Finding a crystal with a set ionisation energy among films that contain zinc

Of 12 films that contain zinc, we looked for one with an ionisation energy of 5.0 eV to within 0.1 eV, calculating the ionisation energy with HSE06@PBE in GPAW for one candidate at a time. Before these calculations, the crystal structures were relaxed with PBE.

From earlier calculations, the candidates had the following values of band gap:

| candidate | crystal structure | film | band gap (eV) |
|---|---|---|---|
| MgZnSe2(11-20) | R3m | 4.1 Å | 3.65 |
| ZnWO4(010) | P2/c | 5.8 Å | 5.21 |
| ZnCdHg2S4(010) | Cm | 4.1 Å | 2.59 |
| Zn2CdO3(110) | – | 10 Å, Cd at the surface | 1.79 |
| CaZnF4(001) | I4_1/a | 11.2 Å | 7.30 |
| MgZn5O6(10-10) | P31m | 4.9 Å | 3.57 |
| Zn2CdS3(100) | I-4m2 | 7.9 Å | 2.97 |
| Ca2Zn2SeS3(11-20) | P3m1 | 6.3 Å | 3.41 |
| Mg2ZnCdO4(110) | P4mm | 8.9 Å | 2.46 |
| Mg2ZnSi3N6(010) | Cm | 9.2 Å | 2.69 |
| Mg2ZnTe2S(11-20) | P3m1 | 6.5 Å | 2.84 |
| Zn3TeS2(10-10) | – | 10 Å, Te at the surface | 1.61 |

The choice was guided by earlier results for films that contain zinc: a larger band gap mostly went with a higher ionisation energy.

For the first candidate, Mg2ZnSi3N6(010), the ionisation energy came out as 5.7 eV.

This was too high, so the next candidate had a smaller band gap: Zn3TeS2(10-10), at 1.61 eV. It gave 4.9 eV.

With this result the crystal was identified, and the search was complete.